For AuSn (NiAs type), the biaxial strain in the (11-20) plane is sought at which the mean nearest-neighbour distance equals 2.8696 Å within a tolerance of 0.0020 Å. The calculations are done with r2SCAN in the unnamed plane-wave code. A run may be performed at each of the settings 0, +1, +2 and +3 %, but at no other setting.

The initial calculation at 0 % yields 2.8382 Å. The current value is too low. It is known that stretching a crystal usually moves its atoms apart, so the search continues with +1 %, which yields 2.8528 Å. A linear estimate from the last two results places the target at about +2.2 %. The closest setting available, +2 %, gives 2.8683 Å. This is within the tolerance, and the search ends here.